# Finding the strain along [0001] under uniaxial stress that gives ZnCdSeS (P3m1) a chosen volume per atom

Our target is a volume per atom of 23.696 Å³ for ZnCdSeS (P3m1), with a tolerance of 0.020 Å³. The setting we vary is the strain along [0001] under uniaxial stress, and each run uses PBEsol in GPAW. The workflow can run calculations only at 0, +1.2, +2.4 and +3.6 %.

A first run at 0 % yields 23.371 Å³. The current value is too low. Since stretching a crystal usually gives it more volume, the next setting has to lie on the side that corrects this, which is +1.2 %. It gives 23.474 Å³. The linear estimate from the last two runs is about +3.8 %, so the next run is at +3.6 %, the nearest available setting. It gives 23.695 Å³. That is close enough to 23.696 Å³ to fall within the tolerance, and the search stops after three runs.

For reference, all of the runs are collected here in the order they were carried out.

```
strain (%)  volume per atom (Å³)
0                         23.371
1.2                       23.474
3.6                       23.695
```